This search looks for the share of Te replaced by Se at which the Debye temperature of BeCu2GeTe4 (I-4) equals 243.0 K, with a tolerance of 2.0 K. The calculations are done with PET-OMat-S in UPET. Runs can be performed at 0, 25, 50 and 75 % and at no other settings.

A first calculation at 75 % yields 277.5 K. A value too high at the extreme setting leaves settings on one side only. Of these, 25 % comes next. Its result is 247.6 K. Since the last change fell short of the target, the search goes further, to 0 %. It yields 235.4 K. The target of 243.0 K falls between the results of the neighbouring settings 0 % and 25 %. Both results lie outside the tolerance, so no setting is found. Of the two, 25 % comes closest, with 247.6 K. Interpolating linearly gives about 16 %.

The following table summarises each run in turn, from first to last.

| share replaced (%) | elastic Debye temperature (K) |
|---|---|
| 75 | 277.5 |
| 25 | 247.6 |
| 0 | 235.4 |